Target: a density of 7.1 g/cm³, within 0.1 g/cm³, among 13 crystals of space group P3m1. Calculations run one candidate at a time, with SevenNet-0+D3(BJ) in SevenNet. Candidates with their known mean atomic mass:

| candidate | mean atomic mass (u) |
|---|---|
| AlInAsP | 61.92 |
| LiPO2 | 17.48 |
| In4TeSeS2 | 91.25 |
| CdHg2Te3 | 149.40 |
| HgCdTe2 | 142.05 |
| AlGa2Sb3 | 88.62 |
| ZnCdTe2 | 108.25 |
| Al2SbP | 51.67 |
| WMoTe2Se2 | 115.49 |
| Ga3InN4 | 47.50 |
| In5BP2N4 | 58.57 |
| Ga7InTe8 | 101.48 |
| MgHgTe2 | 120.02 |

In crystals of space group P3m1, mean atomic mass is a useful guide, since earlier results mostly pair a higher mean atomic mass with a higher density.

MgHgTe2 is calculated first and gives 5.8 g/cm³.

Since the value is too low, CdHg2Te3 is tried next for its higher mean atomic mass of 149.40 u. It gives 7.1 g/cm³.

That matches the target of 7.1 g/cm³ within the tolerance. Search done after two runs.